## Going through crystals of space group I4/mcm for one with the wanted volume per atom

Goal: find which of 10 crystals of space group I4/mcm has a volume per atom of 27.3 Å³, within 0.4 Å³. We calculate the volume per atom one candidate at a time with MACE-MPA-0 in MACE 0.3.16. Here is the mean atomic mass for every candidate, known before the search:

| candidate | mean atomic mass (u) |
|---|---|
| BaZrO3 | 55.31 |
| GaInS3 | 56.14 |
| CuRu2 | 88.56 |
| ZnIn2 | 98.34 |
| Zr2Ni | 80.38 |
| Al2Au | 83.64 |
| SrRuO3 | 47.34 |
| PbSe2 | 121.71 |
| Ni2C | 43.13 |
| InAgS2 | 71.70 |

Among crystals of space group I4/mcm, a higher mean atomic mass mostly goes with a larger volume per atom in earlier results. We use that to guide the choice.

Run 1 is ZnIn2, and the volume per atom comes out as 23.0 Å³. Too low, so we chose PbSe2, with a higher mean atomic mass of 121.71 u. It gives 27.4 Å³. That matches 27.3 Å³ within the tolerance, so this is our crystal.